## Screening crystals of the Cu3Au type by density

Among 14 crystals of the Cu3Au type, one with a density of 13.4 g/cm³, within 0.4 g/cm³, is sought. Each candidate gets a separate PBEsol+D3(BJ)+ATM calculation in GPAW 26.7.0. Known mean atomic masses of the candidates:

| candidate | mean atomic mass (u) |
|---|---|
| TiAl3 | 32.2 |
| TiRh3 | 89.1 |
| Au3Pd | 174.3 |
| Ni3Pt | 92.8 |
| InAg3 | 109.6 |
| Pt3Sn | 176.0 |
| In3Sb | 116.6 |
| Ag3Au | 130.1 |
| MnPt3 | 160.0 |
| AlCu3 | 54.4 |
| Cu3Pd | 74.3 |
| Fe3Ge | 60.0 |
| AlCo3 | 50.9 |
| NiPt3 | 161.0 |

For crystals of the Cu3Au type, earlier results show mean atomic mass and density mostly rising together. A higher mean atomic mass therefore points to a higher density.

For Cu3Pd, the first candidate, the density comes out as 10.3 g/cm³. Below the target. Next is In3Sb, whose mean atomic mass is higher at 116.6 u, giving 7.7 g/cm³. The value of In3Sb went the wrong way, so the mean atomic mass does not settle the result on its own. The search continues. A higher mean atomic mass should raise the result, so Au3Pd (174.3 u) follows and gives 17.9 g/cm³. The last two results, joined by a straight line, place the target at a mean atomic mass of about 148.8 u. MnPt3, at 160.0 u, is nearest and gives 18.6 g/cm³. Contrary to the rule, the result for MnPt3 is further from the target. Other factors besides the mean atomic mass play a part, and the search proceeds. Since the result lies above the target, Ag3Au comes next, with a lower mean atomic mass of 130.1 u. Its value is 13.3 g/cm³. The search ends here. This crystal meets the target of 13.4 g/cm³.